# Finding the strain along [1-100] under uniaxial stress that gives Al5Ga2As5P2 (R3m) a chosen minimum direct gap

Target: a minimum direct gap of 1.25 eV for Al5Ga2As5P2 (R3m), within 0.01 eV. The setting to vary is the strain along [1-100] under uniaxial stress. All runs use PBE in SIESTA. Only -4.5, -3, -1.5 and 0 % can be used. Other settings are not available for runs.

At -4.5 %, the first calculation gives 1.14 eV.

The first run used the setting at one end of the range. Its value was too low. Only settings on one side remain. The next run uses -1.5 %. It gives 1.25 eV.

That is close enough to 1.25 eV. No further runs are needed.